Calculations with r2SCAN in the unnamed plane-wave code are used to find at which pressure the lattice parameter a of Cs2LiSbI6 (Fm-3m) equals 11.44 Å, within 0.04 Å. Calculations are available only at 0, 1.5, 3 and 6 GPa.

The first run, at 6 GPa, gives 11.16 Å.

So far the value is too low. It is known that pressure usually shortens the lattice parameters, and this points to 1.5 GPa as the next setting. The calculation there gives 11.69 Å.

By a linear estimate from the last two runs, the target lies at about 3.6 GPa. The closest setting that can be used is 3 GPa, and it gives 11.47 Å.

This meets the target of 11.44 Å within the tolerance, which ends the search.

All the runs described above are collected in the following table, in the order they were carried out.

| pressure (GPa) | a (Å) |
|---|---|
| 6 | 11.16 |
| 1.5 | 11.69 |
| 3 | 11.47 |